The target is a mean nearest-neighbour distance of 2.648 Å, within 0.030 Å. The candidates are 13 crystals of space group Pm-3m that contain gallium. Each is calculated in turn with MACE-MPA-0 in MACE. We already know the mean atomic mass of every candidate. The table lists these values.

```
candidate  mean atomic mass (u)
Sc3GaO                       44
Mn3GaC                       49
La3GaN4                      68
Lu3GaN4                      81
Sr3GaO                       70
Ga4C                         58
Nb15Ga                       91
GaNi3N                       52
GaIn3As4                     89
Y3GaO                        70
Ga3InAs4                     78
GaFe3N                       50
Cr3GaN                       48
```

The choice rests on earlier results for crystals of space group Pm-3m that contain gallium. There, a higher mean atomic mass mostly comes with a larger mean nearest-neighbour distance. The first calculation is for GaNi3N. It yields 2.053 Å. This is too low. So a crystal with a higher mean atomic mass comes next. That is Lu3GaN4, with a mean atomic mass of 81 u. It gives 2.326 Å. The value is too low. We choose Nb15Ga, whose mean atomic mass is higher, at 91 u. It returns 2.852 Å. Draw a straight line through the last two points. It meets the target near a mean atomic mass of 87 u. GaIn3As4 is closest, at 89 u, and yields 2.821 Å. Final step: no candidate qualifies. The results so far call for a mean atomic mass between 81 u and 89 u. The search rule points to the same range. None of the candidates not yet tried lies there. Of all four runs, the closest result was 2.821 Å, for GaIn3As4.